**Identification of a crystal with a specified formation energy among crystals that contain bismuth**

It is asked which of 10 crystals that contain bismuth has a formation energy of −0.27 eV/atom, within 0.06 eV/atom. The formation energy is calculated with r2SCAN in VASP for one candidate at a time. The mean nearest-neighbour distance of each candidate is known from earlier calculations and is listed in the table below.

```
candidate,mean nearest-neighbour distance (Å)
Li4Ag2BiSb (P-4m2),2.88
YCu3Bi2O6 (C2/m),1.95
ScBiO3 (I4/mcm),2.14
BaAl2Pb3Bi2O12 (I4mm),2.12
Al2InBiAs2 (P3m1),2.57
Al2GaBiAs2 (I-4m2),2.52
GaAg2BiS4 (I-42m),2.41
AlGaBi4Sb6 (Pm),2.84
Li6BiSb (P4/mmm),2.85
MgBi2O6 (P-42_1m),2.06
```

Earlier results for crystals that contain bismuth show that those with a larger mean nearest-neighbour distance mostly have a higher formation energy. This is used to guide the choice of candidates.

A value of −1.50 eV/atom results for YCu3Bi2O6, the first candidate. Since the value falls short of the target, a candidate with a larger mean nearest-neighbour distance is chosen, namely Al2GaBiAs2 (2.52 Å). The calculation yields −0.31 eV/atom. With this, the crystal that was sought has been found.